We have 12 crystals of space group P3m1. We want one with an elastic constant C33 of 213 GPa, give or take 5 GPa. Each candidate is calculated in turn with EAM in LAMMPS 22 Jul 2025.

Previous calculations already give one property for each candidate. That property is the volume per atom. The table shows it.

| candidate | volume per atom (Å³) |
|---|---|
| CoNiCu2 | 11.5 |
| CoCuPt | 12.4 |
| Al3CuAg | 17.2 |
| Fe2Co5Pd3 | 12.5 |
| CoCu5Ag2 | 13.4 |
| Al3Cu4Ag3 | 15.1 |
| Fe2Co5Cu3 | 11.4 |
| Co9Cu5 | 11.4 |
| NiCuMo | 13.7 |
| Cu3AgPt2 | 13.5 |
| AlCuPt2 | 14.3 |
| TaCoW | 15.3 |

Earlier results on crystals of space group P3m1 help here. Where the volume per atom is larger, the elastic constant C33 is mostly lower. The next candidate is chosen on this basis. We start with NiCuMo. The result is 169 GPa. The result is too low. Fe2Co5Pd3 has a smaller volume per atom, namely 12.5 Å³. It comes out at 285 GPa. Linear estimate from the last two results: volume per atom about 13.2 Å³. Closest remaining candidate CoCu5Ag2 (13.4 Å³) gives 213 GPa. The target was 213 GPa. This crystal meets it, so the search stops here.